### The formation energy of crystals that contain tungsten: locating a target value

The question to be answered is which of 11 crystals that contain tungsten has a formation energy of -0.6303 eV/atom, within 0.0300 eV/atom. The formation energy is calculated for one candidate at a time with MACE-MPA-0 in MACE. Earlier calculations give the volume per atom of the candidates, which is tabulated below.

```
candidate    structure  volume per atom (Å³)
Ti4WMo3C4N4       P3m1                10.156
TiCo4W           F-43m                12.216
AgW4            I4/mmm                16.362
MnCo2WP2        Pmn2_1                11.582
NbCr2WN2        P4/nmm                10.978
TaW          CsCl type                17.086
HfW4C5           P-6m2                10.685
PtRhW6          P4/mmm                15.604
ZrWSi4            F222                14.927
TiW3             Fm-3m                16.080
TaWN2             Pmm2                10.317
```

Earlier results for crystals that contain tungsten show that those with a larger volume per atom mostly have a higher formation energy. This is used to guide the choice of the next candidate. The search is begun with HfW4C5, for which -0.1307 eV/atom is obtained. A value above the target calls for a crystal with a smaller volume per atom. The choice falls on Ti4WMo3C4N4 (10.156 Å³), which yields -0.6245 eV/atom. This crystal is therefore the one sought, and the search is ended.